Finding the share of Pt replaced by Pd that gives Ni3Pt3SiGe2 (Pm) the wanted density

We looked for the share of Pt replaced by Pd at which the density of Ni3Pt3SiGe2 (Pm) comes to 12.5 g/cm³, give or take 0.2 g/cm³. All runs were done with PET-OMat-S in UPET. We only have calculations at 0, 33.3, 66.7 and 100 %, so those are the settings to choose from.

A first calculation at 33.3 % comes out at 11.4 g/cm³. Too low so far. To see which way the value moves, we add a run at 66.7 %, which gives 10.2 g/cm³. A linear estimate from the last two runs points to about 3 %. We use 0 %, the closest setting available, and get 12.5 g/cm³. It is within the tolerance, so the search is done after three runs.